The goal: among 9 single layers, find an electron affinity of 2.7 eV. Within 0.1 eV is fine. The electron affinity comes from PBEsol, run in VASP, candidate by candidate.

Earlier calculations gave the band gap for every candidate. The table lists them.

```json
[
  {"candidate": "P2O3", "band gap (eV)": 3.9},
  {"candidate": "CdSnAs2S6", "band gap (eV)": 1.1},
  {"candidate": "TaReSe4", "band gap (eV)": 1.2},
  {"candidate": "MgGeBr6", "band gap (eV)": 1.7},
  {"candidate": "ZrSn2Se5S", "band gap (eV)": 0.3},
  {"candidate": "CaHBr", "band gap (eV)": 4.1},
  {"candidate": "TiS3", "band gap (eV)": 0.2},
  {"candidate": "CuCl2", "band gap (eV)": 0.0},
  {"candidate": "AlBP2", "band gap (eV)": 1.6}
]
```

In single layers, earlier results link the two the other way round. A larger band gap mostly means a smaller electron affinity. We let that steer the choice.

Let's begin with MgGeBr6. We get 5.4 eV.

Above target. Next is CaHBr, whose band gap is larger, at 4.1 eV. We get 2.7 eV.

That matches 2.7 eV. This is the one. It took two runs.